Using VASP 6.6.1 with r2SCAN, I searched for the pressure at which the lattice parameter b of TaCr2WP4 (Amm2) comes to 6.252 Å, within 0.003 Å. The runs are limited to the following settings: 0, 3, 6 and 9 GPa.

Starting point 6 GPa, result 6.232 Å.

Pressure usually shortens the lattice parameters. Given that the value is too low, 3 GPa is the sensible next setting, and it gives 6.246 Å.

Still short of the target in the right direction, so I continued to 0 GPa and got 6.260 Å.

No setting hits the target. 0 GPa and 3 GPa are neighbours and their results bracket 6.252 Å, yet both fall outside the tolerance. Best of the two is 3 GPa at 6.246 Å. Interpolating linearly, the target would be reached near 1.7 GPa.

All runs described above are collected in the table below, in run order.

| pressure (GPa) | b (Å) |
|---|---|
| 6 | 6.232 |
| 3 | 6.246 |
| 0 | 6.260 |